Which biaxial strain in the (11-20) plane gives Al2Cu (CdI2 type) a minimum optical phonon frequency of 129 cm⁻¹? We accept results within 2 cm⁻¹. The calculations use VASP with PBEsol. We can only run the calculation at 0, +1.5, +3 and +4.5 %. No other settings are available.

The first setting is +1.5 %. It gives 151 cm⁻¹. Too high. With only one point, the direction is unclear. A run at 0 % gives 162 cm⁻¹. A linear estimate puts the target at about +4.5 %. We choose the nearest setting, +4.5 %. The run gives 128 cm⁻¹. The result lies within the tolerance of the target value. We stop.

The runs are summed up in the table that follows. They appear in the order in which they were made.

\begin{tabular}{lr}
\hline
strain (\%) & min. optical phonon at Γ (cm⁻¹) \\
\hline
1.5 & 151 \\
0 & 162 \\
4.5 & 128 \\
\hline
\end{tabular}